The biaxial strain in the (10-10) plane needed for a target density in Ti8Al4CN3 (P-3m1)

This search looks for the biaxial strain in the (10-10) plane at which the density of Ti8Al4CN3 (P-3m1) hits 4.254 g/cm³ to within 0.007 g/cm³, using PET-OMat-S as implemented in UPET. Calculations can be done at -0.75, 0, +0.75 and +1.5 %, and at no other setting.

A first calculation at +1.5 % yields 4.110 g/cm³.
The value so far is too low. Since stretching a crystal usually lowers its density, the next setting to try is 0 %, which gives 4.203 g/cm³.
The linear estimate from the two latest results is about −0.82 %. At −0.75 %, the nearest available setting, the result is 4.250 g/cm³.
That meets the target of 4.254 g/cm³ within the tolerance, so no further runs are needed.